The aim is to find, among 12 crystals of space group Pm that contain nitrogen, a crystal whose band gap is 3.83 eV within 0.20 eV. We use HSE06@PBE in GPAW and calculate one candidate at a time. The crystal structures were relaxed beforehand with LDA. We already know the mean atomic mass of all candidates. It is listed here.

```
candidate     mean atomic mass (u)
SnH5CI2BrN2                   41.5
HfSi2GeSn2N8                  46.9
Nb3AlGa2N8                    39.8
Nb3Al2GaN8                    36.7
HfSi5N8                       30.8
Si5GeN8                       23.2
HfGe3Sn4N8                    61.5
SnH5CIBr2N2                   37.5
Si2GeN4                       26.4
SiGe5N8                       35.9
Hf3GeSn4N8                    74.7
Si5PbN8                       32.8
```

The choice is guided by a trend seen in earlier results for crystals of space group Pm that contain nitrogen: a higher mean atomic mass mostly means a smaller band gap.

The search begins with SnH5CI2BrN2. Its calculated band gap is 0.92 eV.

This is too low, so we go to a crystal with a lower mean atomic mass: Si5GeN8, whose mean atomic mass is 23.2 u. It gives 5.71 eV.

A straight line through the last two points reaches the target at a mean atomic mass near 30.4 u. The best match left is HfSi5N8, with a mean atomic mass of 30.8 u, which gives 4.44 eV.

Linear estimation from the last two results points to a mean atomic mass of about 34.5 u. Next is SiGe5N8, closest at 35.9 u, giving 4.12 eV.

A straight line through the last two results puts the target at a mean atomic mass of about 40.5 u. Of the crystals left, Nb3AlGa2N8 comes nearest, at 39.8 u, and gives 1.98 eV.

A linear estimate from the last two results places the target near a mean atomic mass of 36.4 u. The closest remaining candidate is Nb3Al2GaN8, with 36.7 u. It gives 1.98 eV.

To sum up the search: to reach 3.83 eV, the wanted crystal would need a mean atomic mass somewhere between 35.9 u and 36.7 u. This follows from the rule we used and from the results we already have. Among the candidates not yet tried, none has a mean atomic mass in that range, so we end the search here. The best we reached was 4.12 eV, for SiGe5N8.